### Which of the crystals of space group F-43m has the wanted minimum direct gap

Among 14 crystals of space group F-43m, the question is which has a minimum direct gap of 1.0 eV, within 0.2 eV. To answer it, candidates are calculated in turn with PBE in ABINIT.

For all candidates the mean atomic mass is known beforehand. The table below gives it.

\begin{tabular}{lr}
\hline
candidate & mean atomic mass (u) \\
\hline
KBH4 & 8.99 \\
TiSiO4 & 23.32 \\
Zr5SnN8 & 49.06 \\
MgZnIn4O8 & 48.35 \\
Ge5SnN8 & 42.42 \\
Hf5SnN8 & 80.23 \\
ZnAl4CdO8 & 29.55 \\
MgSc4ZnO8 & 28.39 \\
CsKSnCl6 & 55.94 \\
MgZnAl4O8 & 23.26 \\
MgZnGa4O8 & 35.47 \\
RbClO4 & 30.82 \\
TlIO4 & 65.88 \\
MgIn4CdO8 & 51.71 \\
\hline
\end{tabular}

Earlier data on crystals of space group F-43m show a tendency that helps here. Those with a higher mean atomic mass mostly have a smaller minimum direct gap, and the next candidate is chosen accordingly.

The first candidate is MgSc4ZnO8, with a minimum direct gap of 3.6 eV.

Since the result lies above the target, we turn to a crystal with a higher mean atomic mass. This is MgIn4CdO8, at 51.71 u, and it gives 1.4 eV.

A straight line through the last two results puts the target at a mean atomic mass of about 55.95 u. Of the candidates left, CsKSnCl6 comes nearest (55.94 u), and it gives 2.5 eV.

Contrary to the rule of thumb, CsKSnCl6 takes the value further from the target. Clearly the mean atomic mass is not the only factor, and we go on. Since the result lies above the target, we turn to a crystal with a higher mean atomic mass. This is TlIO4, at 65.88 u, and it gives 2.5 eV.

That is too high, so the next candidate has a higher mean atomic mass: Hf5SnN8, with 80.23 u. It gives 0.9 eV.

That is within the tolerance of the target, and this crystal is the one we wanted.